# Selection of a crystal from crystals of space group P3m1 by its band gap

The question is which of 12 crystals of space group P3m1 has a band gap of 1.237 eV, within 0.050 eV. The band gap is calculated with HSE03 in VASP, one candidate at a time. Structures were not relaxed in this step. They had been relaxed beforehand with r2SCAN.

The table lists the known mean atomic mass of each candidate.

\begin{tabular}{lr}
\hline
candidate & mean atomic mass (u) \\
\hline
GaIn2BiP2 & 95.0 \\
Ga3InAs4 & 78.0 \\
AlIn2AsP2 & 65.6 \\
Ga2InAs3 & 79.8 \\
GeSn & 95.7 \\
LaLuO3 & 72.4 \\
Al3SbAs2 & 58.8 \\
MgSnN2 & 42.8 \\
GeSnC4 & 39.9 \\
GaIn2SbP2 & 80.5 \\
In2SbP & 95.6 \\
AlB2PN2 & 17.9 \\
\hline
\end{tabular}

Earlier results for crystals of space group P3m1 show a trend. Those with a higher mean atomic mass mostly have a smaller band gap. This guides the choice of candidates.

The search starts with Ga2InAs3. The calculated band gap is 0.493 eV.

The result falls short. The search moves to a lower mean atomic mass. The candidate is AlIn2AsP2, at 65.6 u. The result is 1.247 eV.

The calculation for AlIn2AsP2 gives 1.247 eV. The target is met after two runs.